## Identification of a crystal with a specified minimum direct gap among crystals that contain germanium

The aim is to identify which of 13 crystals that contain germanium has a minimum direct gap of 4.92 eV within 0.20 eV. Candidates are calculated one after another with r2SCAN in VASP 6.6.1. Earlier calculations provide the formation energy for each candidate. These values are collected below.

```
candidate   structure  formation energy (eV/atom)
ZrGeSn2O8        Cmm2                     −2.2982
HfSiGe2O8        C2/m                     −2.5550
Si9Ge             R3m                      0.0046
Ge7Te3Se3S         Cm                     −0.0869
Ge2PbTe3        P-3m1                     −0.1500
Ge2SnC3          P3m1                      0.6377
HfGeSn2O8        Pmmm                     −2.3529
Si3GeO8          P312                     −2.7123
HfSi2GeO8          P3                     −2.8224
Al4GeO8          C2/m                     −3.0164
SiGeO4          P-6m2                     −2.3407
GeSb2O6         P-31m                     −1.4229
TiGeO4           Pnc2                     −2.5831
```

Earlier results for crystals that contain germanium show that those with a higher formation energy mostly have a smaller minimum direct gap. This is used to guide the choice of candidates.

The calculation of HfGeSn2O8 is carried out first and gives 1.97 eV.

A lower formation energy is sought in the next candidate because the last result lies below the target. This leads to Al4GeO8, with −3.0164 eV/atom, which gives 4.82 eV.

With this result inside the tolerance, the crystal is identified as the one sought, after two runs.